This search asks at which biaxial strain in its plane the film height of MoO3 (single layer) reaches 6.120 Å, within 0.010 Å. PBEsol calculations in Quantum ESPRESSO 7.5 answer it. A run is possible at -1.2, 0, +1.2 and +2.4 %, and at no setting in between or beyond.

We start at 0 % and obtain 6.276 Å.

That is too high, and one run does not show which way to go, so a second run follows at +2.4 %. It gives 6.119 Å. The target, 6.120 Å, is reached within the tolerance, and the search stops.